Finding the biaxial strain in the (0001) plane that gives MgZn4O5 (P3m1) a chosen mean nearest-neighbour distance

We seek the biaxial strain in the (0001) plane at which MgZn4O5 (P3m1) has a mean nearest-neighbour distance of 1.969 Å, to within 0.001 Å. The answer comes from rigid-ion Morse calculations run in LAMMPS. The accessible settings are limited to -1, -0.5, 0, +0.5 and +1 %.

The initial run is made at 0 % and gives 1.966 Å. Because stretching a crystal usually moves its atoms apart, the search can respond to a value that is too low in a definite way. It continues with +0.5 %. That run gives 1.969 Å. This result is within the tolerance. No further run is needed.